# Biaxial strain in the (0001) plane as a control parameter for the band gap of Sc2AlGaO6 (P-6m2)

Calculations with r2SCAN in VASP are used to locate the biaxial strain in the (0001) plane at which Sc2AlGaO6 (P-6m2) has a band gap of 3.866 eV, within 0.010 eV. Calculations are available only at -3.6, -2.4, -1.2 and 0 %.

Beginning at 0 %, the calculation returns 3.794 eV. A value that is too low at the extreme setting of the range leaves only one direction open. The search continued with -1.2 % and obtained 3.839 eV.

A straight line through the previous two results crosses the target at about -1.9 %. Taking the nearest available setting, -2.4 %, yields 3.891 eV. Between -2.4 % and -1.2 % no further setting is available, and neither of their results lies within the tolerance of the target value. The target, 3.866 eV, would be reached at about -1.8 % on a straight line between them. The closest result is that of -2.4 %, 3.891 eV.